At what strain along [001] under uniaxial stress does the density of Sr3Fe2Br2O5 (I4/mmm) come to 5.152 g/cm³, within a tolerance of 0.004 g/cm³? This is settled by calculations at the PBE+D3(BJ) level in VASP 6.6.1. Calculations are, however, available only at 0, +0.75, +1.5 and +2.25 %, so the answer must be drawn from these settings alone.

A first calculation at 0 % produces 5.183 g/cm³.

Because stretching a crystal usually lowers its density, a value that is too high indicates which side of the range to explore. The next run, at +0.75 %, yields 5.155 g/cm³.

This agrees with the target of 5.152 g/cm³ to within the tolerance, and the search ends after two runs.